I looked for the share of In replaced by Al at which ScInN2 (C2/m) has a lattice parameter b of 3.22 Å, within 0.01 Å. The runs used PBEsol in GPAW. The calculations can only be done at 0, 33.3, 66.7 and 100 %, so those are the values to pick from.

First I tried 33.3 %. The result was 3.16 Å. The value was too low. With one point I didn't know the direction, so I tried 66.7 %. That gave 3.10 Å.

The result moved the wrong way. So the next run was at 0 %, on the other side. It gave 3.22 Å. This lies within the tolerance of the target. The search took three runs.